This section seeks the biaxial strain in the (0001) plane for which TiMoN2 (P6_3/mmc) attains a density of 7.39 g/cm³, allowing a deviation of 0.02 g/cm³. The density is calculated with PET-OMat-S using UPET 0.3.1. Runs were possible at -3, -2, -1 and 0 % only, and the discussion below is confined to these settings.

As a starting point, the calculation at 0 % gives 7.24 g/cm³.

At −1 %, the calculation gives 7.35 g/cm³. This setting was selected because the preceding value was too low and because stretching a crystal usually lowers its density.

Since the direction was correct but the step too small, the search proceeds further, to −2 %, where the value is 7.47 g/cm³.

The results for the adjacent settings −2 % and −1 % bracket the target of 7.39 g/cm³, and no setting lies between them. Since neither result is within the tolerance, the search concludes without success. The best available setting is −1 %, which gives 7.35 g/cm³, while linear interpolation places the target at about −1.3 %.